A maximum zone-centre phonon frequency without LO shift of 267.65 cm⁻¹, within 20.00 cm⁻¹, is to be found among 11 crystals that contain lead. Calculations with PBE in CP2K 2026.2 are carried out for one candidate at a time.

Values of the mean nearest-neighbour distance are available from earlier calculations for all candidates and are summarised in the following table.

| candidate | structure | mean nearest-neighbour distance (Å) |
|---|---|---|
| HgPbS2 | R-3m | 2.86 |
| Ge7Pb | Pmm2 | 2.54 |
| Sn2PbC3 | P3m1 | 2.23 |
| SnPb2Se3 | P-3m1 | 3.08 |
| KLiPbN2 | P-4m2 | 2.39 |
| BaPbAsBr | Pmm2 | 2.98 |
| PtPb | NiAs type | 2.84 |
| SnPbSe2 | Pmm2 | 2.98 |
| PbSnS2 | Pmm2 | 2.87 |
| PbBi | rock salt | 3.27 |
| Ba2SnPbO6 | Fm-3m | 2.30 |

For crystals that contain lead, a larger mean nearest-neighbour distance has mostly been found to go with a lower maximum zone-centre phonon frequency without LO shift in earlier results, and the choice of the next candidate is guided accordingly. The search begins with Sn2PbC3, and its maximum zone-centre phonon frequency without LO shift is found to be 601.15 cm⁻¹. The value is too high. The next candidate is therefore HgPbS2, whose mean nearest-neighbour distance is larger, at 2.86 Å, and for which 220.38 cm⁻¹ is obtained. A straight line through the last two points meets the target at a mean nearest-neighbour distance of about 2.78 Å. The candidate nearest to this among those left is PtPb (2.84 Å), which gives 154.10 cm⁻¹. Against the expectation from the rule of thumb, the value for PtPb lies further from the target. It follows that the mean nearest-neighbour distance is not all that matters, and further candidates are examined. To raise the result, a crystal with a smaller mean nearest-neighbour distance is required, and Ge7Pb, with 2.54 Å, is selected. It gives 261.24 cm⁻¹. The result lies within the tolerance of the target, so this is the crystal that was looked for, and the search is concluded after four runs.